For CaF2 (fluorite), we look for the biaxial strain in the (110) plane that gives a minimum direct gap of 9.08 eV within 0.03 eV. The minimum direct gap is calculated with HSE03, using the unnamed plane-wave code. The crystal structures were relaxed beforehand with a different method, HSE06. Runs can be done at -3, -1.5, 0, +1.5 and +3 %, and at no other setting.

The first setting tried is 0 %, which gives 9.34 eV. Too high. A single run does not say which way to change the setting, so the next run is at -1.5 %. It gives 9.39 eV.

The result moved away from the target. So we go to the other side, to +1.5 %, and get 9.18 eV. A straight line through the last two runs reaches the target at about +2.9 %. The nearest available setting is +3 %, and it gives 9.01 eV. No available setting meets the tolerance. The settings +1.5 % and +3 % are neighbours, and the target of 9.08 eV falls between their results. Of these, +3 % comes closest, with 9.01 eV. Linear interpolation between them places the target at about +2.4 %.